For GeSb2Te2Se2 (Imm2), I determine with SevenNet-l3i5 calculations in SevenNet the pressure at which the density comes to 5.86 g/cm³ within 0.02 g/cm³. Calculations were feasible at 0, 0.5, 1 and 2 GPa and at no other setting.

My first run, at 0 GPa, gives 5.77 g/cm³. At this point my result was too low. It is known that pressure raises the density, so the next setting I chose was 1 GPa, and it yielded 5.94 g/cm³. The last two runs, joined by a straight line, put the target at roughly 0.53 GPa. At 0.5 GPa, the nearest available setting, I find 5.86 g/cm³. This matches the target of 5.86 g/cm³ within the tolerance, so I stopped the search after three runs.